Calculations with LDA, performed in SIESTA, are used to determine the biaxial strain in the (11-20) plane at which MgHCl (P6_3/mmc) attains a band gap of 2.488 eV, to within 0.008 eV. Relaxation of the crystal structures was carried out in advance with r2SCAN. The set of settings at which calculations were possible is limited to 0, +0.75, +1.5 and +2.25 %.

At +0.75 %, the initial run yields 2.595 eV. Being too high, the first value calls for a second run, since the appropriate direction cannot be inferred from one result. At +1.5 %, the value is 2.542 eV. On a linear estimate from the last two points, the target should be reached at roughly +2.26 %. At +2.25 %, the nearest setting available, the calculation gives 2.489 eV. Since this agrees with the target of 2.488 eV to within the tolerance, the search concludes after three runs.